We determine the thickness of a film with (010) faces at which the work function of TiWSi4 (Amm2) reaches 4.73 eV, within 0.01 eV, using PBEsol calculations in Quantum ESPRESSO. Calculations are available only at 5, 6.7, 8.4 and 10 Å.

The first run, at 8.4 Å, gives 4.67 eV. A single run leaves the direction open, and the value is below the target. We therefore calculate at 6.7 Å as well and obtain 4.69 eV. The last step moved in the right direction but not far enough, so the next run is at 5 Å, further on. It gives 4.73 eV. The target of 4.73 eV is thus met within the tolerance, and the search stops here.